We seek the pressure at which Ti2Ta3NbC6 (C2) has a volume per atom of 10.319 Å³. A deviation of 0.030 Å³ is accepted. The volume per atom is calculated with MACE-MPA-0, using MACE. Runs are possible at 0, 5, 10 and 20 GPa, and at no other setting.

The first run, at 0 GPa, gives 10.882 Å³. So far the result is too high. It is known that pressure lowers the volume per atom. The search therefore moves to 5 GPa. The value there is 10.724 Å³. On a linear estimate, the target lies at about 17.8 GPa. The nearest setting we can use is 20 GPa. There the value is 10.313 Å³. This is within the tolerance. No further run is needed.